## Screening crystals of space group R3m for a target effective electron mass

Among 12 crystals of space group R3m, the aim is an effective electron mass of 0.139 mₑ within 0.020 mₑ. Candidates are calculated one after another with r2SCAN in VASP.

The table below lists the band gap of each candidate, taken from earlier calculations.

| candidate | band gap (eV) |
|---|---|
| Ge4SnTe2S3 | 0.48 |
| In4CdP4Se | 0.87 |
| Zn5Te4S | 0.96 |
| GaB4N5 | 2.77 |
| TiSi4C5 | 1.27 |
| Al4GaSb2As3 | 0.43 |
| AgCNO | 2.13 |
| B5As4P | 1.29 |
| AlInCdO4 | 1.51 |
| Zn5Te3Se2 | 1.04 |
| LiCNO | 5.35 |
| HfSiSn2O8 | 3.55 |

For crystals of space group R3m, earlier results point to a trend: a larger band gap mostly comes with a larger effective electron mass. The choice of candidates follows it. The search begins with AlInCdO4, which gives 0.262 mₑ. The next candidate, In4CdP4Se, has a smaller band gap (0.87 eV), as the last result was too high. It gives 0.074 mₑ. A straight line through the last two results puts the target at a band gap of about 1.09 eV. Of the candidates left, Zn5Te3Se2 comes nearest (1.04 eV), and it gives 0.128 mₑ. That is close enough to 0.139 mₑ, so the search stops after three runs.